Which of 12 crystals of space group Amm2 has an effective electron mass of 0.740 mₑ, within 0.020 mₑ? We calculated the effective electron mass with PBE in Quantum ESPRESSO, one candidate at a time. The following table gives the band gap of the candidates, taken from earlier calculations.

| candidate | band gap (eV) |
|---|---|
| ZrHf2GeO8 | 2.482 |
| BaCaZr2O6 | 3.390 |
| Al4As3P | 1.329 |
| KMgZn3AsO3 | 0.451 |
| RbLiTa2O6 | 2.562 |
| CsRbAu2Se2 | 1.667 |
| NaLiTa2O6 | 2.619 |
| Al4SbP3 | 0.466 |
| Sr2HfPbO6 | 0.675 |
| KLiTa2O6 | 2.521 |
| La4Se3S2O2 | 0.965 |
| MgNb2SnO8 | 2.045 |

The choice of candidates was guided by earlier results for crystals of space group Amm2, in which a larger band gap mostly goes with a larger effective electron mass. The first candidate, CsRbAu2Se2, gives an effective electron mass of 0.527 mₑ. Since the result is too low, ZrHf2GeO8, whose band gap is larger at 2.482 eV, was calculated next, giving 0.730 mₑ. The result lies within the tolerance, and this crystal is therefore the one sought.